We sought the biaxial strain in the (110) plane at which the band gap of Zr2SiGeO8 (I-4m2) reaches 6.34 eV, within 0.01 eV, using HSE06 calculations in the unnamed code. All calculations were performed on structures relaxed beforehand with r2SCAN. Within this study, runs can be made at -1, 0, +1 and +2 % and at no other setting.

At 0 %, the initial calculation yields 6.45 eV. The value exceeds the target, and with a single run the direction is unknown. At +2 %, a second calculation gives 6.23 eV. Linear estimation from the last two results places the target near +1.0 %, so we ran +1 %, which yields 6.34 eV. This lies within the tolerance, and the search for 6.34 eV ended after three runs.